Using MACE with MACE-MPA-0, we search for the strain along [010] under uniaxial stress giving Ta2AsP (Imm2) a volume per atom of 16.54 Å³, within 0.01 Å³. Any run has to use one of -0.5, 0, +0.5 and +1 %.

We start at +1 % and obtain 16.57 Å³.

It is known that stretching a crystal usually gives it more volume. As the current value is too high, the search moves to 0 % and obtains 16.51 Å³.

Linearly, the last two runs point to about +0.50 %. Running at +0.5 %, the nearest available, yields 16.54 Å³.

Since this falls within the tolerance, no further run is needed.